The search covers 8 crystals that contain thallium, and ends when a candidate with an elastic constant C11 of 59.07 GPa, within 3.00 GPa, is found. Each LDA calculation is done in GPAW. The mean nearest-neighbour distance of each candidate, known from earlier calculations, is listed below.

| candidate | structure | mean nearest-neighbour distance (Å) |
|---|---|---|
| GaTlAsP | R3m | 2.43 |
| InTlSe2 | I4/mcm | 2.78 |
| AlTlAsP | P3m1 | 2.47 |
| GaTlSe2 | I4/mcm | 2.61 |
| CaTlCl3 | cubic perovskite | 2.80 |
| NaTlF4 | R-3m | 2.20 |
| Tl2TeCl6 | Fm-3m | 2.71 |
| AlTlSe2 | I4/mcm | 2.59 |

Among crystals that contain thallium, a larger mean nearest-neighbour distance has mostly gone with a lower elastic constant C11 in earlier results. The search uses this to pick the next candidate. NaTlF4 is tried first and gives 123.61 GPa. Too high, so AlTlSe2 is chosen next for its larger mean nearest-neighbour distance of 2.59 Å. Its result is 58.65 GPa. With this result the crystal sought has been found, and the search ends.